This exercise finds the strain along [010] under uniaxial stress giving SiGeO4 (Cmmm) a volume per atom of 8.706 Å³, within 0.010 Å³. All runs are PBEsol calculations in Quantum ESPRESSO. Only the settings 0, +1, +2 and +3 % are available for runs.

The search begins at 0 %, with a result of 8.628 Å³. So far the result is too low. We know that stretching a crystal usually gives it more volume. This points to +2 % as the next setting, which gives 8.774 Å³.

A straight line through the last two runs reaches the target at about +1.1 %. The nearest available setting is +1 %, which gives 8.700 Å³. The value is close enough to the target, so the search ends after three runs.

All runs from this section are collected in the following table in the order they were carried out.

| strain (%) | volume per atom (Å³) |
|---|---|
| 0 | 8.628 |
| 2 | 8.774 |
| 1 | 8.700 |